We seek a crystal among 8 crystals of space group P4/m that contain nickel with a mean nearest-neighbour distance of 2.47 Å, within 0.01 Å. The mean nearest-neighbour distance is computed for one candidate at a time. The calculations use PBE in VASP.

Below, each candidate appears with its known mean atomic mass.

| candidate | mean atomic mass (u) |
|---|---|
| GaNi5Hg4 | 116.6 |
| Al5Co4Ni | 42.9 |
| Hf4AlNi4Sn | 109.4 |
| Mg4GaNi5 | 46.0 |
| Zn4GaNi5 | 62.5 |
| GaCd4Ni5 | 81.3 |
| Li4GaNi5 | 39.1 |
| Fe5NiRh4 | 75.0 |

The choice rests on earlier results for crystals of space group P4/m that contain nickel. There, a higher mean atomic mass mostly comes with a larger mean nearest-neighbour distance.

1. The search begins with Li4GaNi5. It gives 2.45 Å.
2. The value is too low. We choose Mg4GaNi5, whose mean atomic mass is higher, at 46.0 u. It returns 2.56 Å.
3. Draw a straight line through the last two points. It meets the target near a mean atomic mass of 40.4 u. Al5Co4Ni is closest, at 42.9 u, and yields 2.47 Å.

This crystal meets the target of 2.47 Å. The search stops here.